# Which of the crystals of four elements has the wanted minimum direct gap

We want to find, among 11 crystals of four elements, a crystal whose minimum direct gap is 1.307 eV, allowing 0.100 eV. The minimum direct gap is calculated for one candidate after another with rSCAN in VASP. For the structures themselves we relied on a previous relaxation with LDA.

The following table shows the mean atomic mass, which is known for every candidate.

```
candidate   structure  mean atomic mass (u)
CdHgTeSe         Pmm2                   130
ScNbCo2Bi2        R3m                   112
SnPbBi2O6          R3                    84
Hf2SiGeO8         I-4                    49
BeCdTeSe         Pmm2                    82
Zr2SiGeO8         I-4                    34
Al3GaIn2N6       P3m1                    39
Ba2HfPbO6      P4/mmm                    76
Li5InTeN2      P4/mmm                    34
La2ScAlO6      P4/mmm                    45
Sr2MgWO6         I4/m                    48
```

Earlier results for crystals of four elements show that those with a higher mean atomic mass mostly have a smaller minimum direct gap, and this guides the choice.

For Ba2HfPbO6, the first candidate, the minimum direct gap is 2.556 eV. Too high. The next candidate, SnPbBi2O6, has a higher mean atomic mass of 84 u and gives 2.663 eV. SnPbBi2O6 did not behave as the rule of thumb predicts, since its result moved away from the target. So the mean atomic mass is not everything, and we continue. We are above the target, so we move to a higher mean atomic mass and take ScNbCo2Bi2 (112 u). The result is 1.273 eV. This crystal satisfies the requirement, and we can stop after three runs.